At which biaxial strain in the (0001) plane does the mean nearest-neighbour distance of NiPdO2 (R-3m) come to 1.936 Å, within 0.001 Å? Runs with r2SCAN in the unnamed plane-wave code were made to find out. The set of settings was fixed in advance at -1, -0.5, 0, +0.5 and +1 %, so runs could be made at these values only.

The first run, at +0.5 %, gave 1.944 Å. Because stretching a crystal usually moves its atoms apart and the value so far was too high, the setting -0.5 % was tried next. It gave 1.939 Å. A linear estimate from the last two runs put the target at about -1.10 %. The run was made at -1 %, the nearest available, and gave 1.936 Å. This was close enough to 1.936 Å, and the search was closed after three runs.